To find the biaxial strain in the (001) plane that gives BAs (zinc blende) a volume per atom of 13.622 Å³ (within 0.050 Å³), I ran VASP with PBEsol at several settings. The calculations can only be done at -1.5, 0, +1.5 and +3 %, so those are the values to pick from.

I started at +3 %. That gave 14.232 Å³.

The value so far is too high. We know that stretching a crystal usually gives it more volume. So I tried 0 % next. It gives 13.632 Å³. This lies within the tolerance of the target. The search took two runs.